In this example we have 12 films with (001) faces that contain oxygen and want to find one whose electron affinity is 3.728 eV, within 0.100 eV. The electron affinity is calculated for one candidate at a time, using r2SCAN in VASP. For these calculations we started from crystal structures that had been relaxed with PBE. For each candidate we also know the band gap from previous calculations. These values are collected in the following table.

```
candidate	crystal structure	film	band gap (eV)
ScAlO3(001)	Pnma	7.5 Å	4.159
HfTiO4(001)	P2/c	10.2 Å	2.608
GeO2(001)	rutile	4.4 Å	0.883
Sr3Mn2O5(001)	–	13 Å, Mn at the surface	1.060
Na4IrO4(001)	I4/m	7.1 Å	0.770
SrO(001)	rock salt	7.8 Å	2.825
ZrTiO4(001)	P2/c	10.3 Å	2.717
VO2(001)	P4_2/mnm	4.3 Å	0.224
MgHf2O5(001)	Cmcm	10.5 Å	4.151
MgTi2O5(001)	Cmcm	15.2 Å	2.555
TaAlO4(001)	C2/m	12.4 Å	4.324
HfGeO4(001)	I4_1/a	5.3 Å	3.759
```

To choose among the candidates, we rely on earlier results for films with (001) faces that contain oxygen. In those, a larger band gap has mostly been accompanied by a smaller electron affinity. Our first choice is MgTi2O5(001). Its electron affinity turns out to be 3.857 eV. The result is too high. Following our rule, we turn to ZrTiO4(001), which has a larger band gap of 2.717 eV, and obtain 3.754 eV. So this is the crystal we were looking for, with a result close enough to 3.728 eV. The search took two runs.